At which strain along [1-100] under uniaxial stress does CdS (wurtzite) have a volume per atom of 25.52 Å³, within 0.01 Å³? To find out, we run HSE06 calculations in VASP 6.6.1 at several settings. Calculations are available only at -0.5, 0, +0.5 and +1 %, so the answer has to be chosen from among these settings.

The search opens with a run at 0 %, which gives 25.56 Å³. We know that stretching a crystal usually gives it more volume. With the value so far too high, this tells us to continue with -0.5 %, and that run yields 25.52 Å³. With this result inside the tolerance, the search is finished.